### Finding a target volume per atom among crystals of four elements

One candidate at a time, the volume per atom of 12 crystals of four elements is calculated with MACE-MPA-0 in MACE until one comes to 11.57 Å³, within 0.40 Å³.

Each candidate's mean atomic mass is available in advance, as listed here.

```
candidate           mean atomic mass (u)
TiPbSeO2 (P4/mmm)                   73.2
Hf2CoAuSn2 (R3m)                   141.7
MgScGaO4 (R3m)                      29.0
CaLaGaO4 (I4mm)                     44.7
CaHf2PbO6 (Amm2)                    70.0
Li2ZnSnS4 (I-42m)                   40.8
Hf4Cr2BN (P-3m1)                   105.3
AlGaBN3 (P3m1)                      24.9
Al2Ga2AsN3 (R3m)                    38.8
Al2In4As3N3 (P3m1)                  65.0
Zr2Ru2AsP (P-6)                     81.7
MgZnSn2Sb4 (I-4)                   101.8
```

In earlier results for crystals of four elements, the volume per atom is mostly larger when the mean atomic mass is higher. This is used to choose the next candidate.

The first candidate is Hf4Cr2BN, with a calculated volume per atom of 15.84 Å³. The result exceeds the target. Next is a crystal with a lower mean atomic mass, TiPbSeO2 (73.2 u), which gives 16.69 Å³. The result for TiPbSeO2 moved away from the target, against the rule of thumb. Mean atomic mass alone does not decide the outcome. The search continues. To bring the value down, CaLaGaO4 is taken next, with a lower mean atomic mass of 44.7 u. It gives 13.06 Å³. Linear estimate: mean atomic mass about 33.0 u. Nearest remaining candidate: MgScGaO4, at 29.0 u. Result: 11.61 Å³. This is the crystal sought, and the search ends.